**Following the mean nearest-neighbour distance of GaInTe2 (I222) as the biaxial strain in the (010) plane changes, up to the target value**

Using PBEsol in VASP 6.6.1, we look for the biaxial strain in the (010) plane that brings the mean nearest-neighbour distance of GaInTe2 (I222) to 2.874 Å, within 0.001 Å. Now, runs can be done at -1, 0, +1 and +2 %, but not at any other setting.

First we try 0 %. That gives 2.864 Å. What we have so far is too low. Physics helps here: stretching a crystal usually moves its atoms apart. Following that, the next setting is +2 %, and it gives 2.873 Å. That is within the tolerance of the target, so the search stops here.